We look for a minimum direct gap of 5.4 eV, within 0.1 eV, among 11 crystals of three elements. Each candidate is calculated separately. The method is r2SCAN, the program VASP 6.6.1. We did not relax the structures again. They had been relaxed with PBE before. The table gives the known mean atomic mass of each candidate.

| candidate | mean atomic mass (u) |
|---|---|
| LaGaO3 (R-3c) | 51.33 |
| ScAlO3 (R3c) | 23.99 |
| Sc3GaO6 (Cm) | 30.06 |
| Ge2SnN4 (P2_1/m) | 45.71 |
| TaBiSe4 (I4_1/amd) | 117.64 |
| SiGe3O8 (C2/m) | 31.16 |
| Al6GaAs7 (R3m) | 54.00 |
| Al3Sb2P (I-4m2) | 59.24 |
| Hf5SiN8 (R-3m) | 73.76 |
| Ag2Si2O5 (P2) | 39.10 |
| MgZnO2 (R3m) | 30.42 |

For crystals of three elements, earlier results link mean atomic mass and minimum direct gap. Where the mean atomic mass is higher, the minimum direct gap is mostly smaller. This helps us pick candidates.

First we calculate Al3Sb2P. Its minimum direct gap is 1.2 eV. The result is too low. A crystal with a lower mean atomic mass should help. We choose ScAlO3, at 23.99 u, and get 5.4 eV. The result is close enough to 5.4 eV, and the search stops here.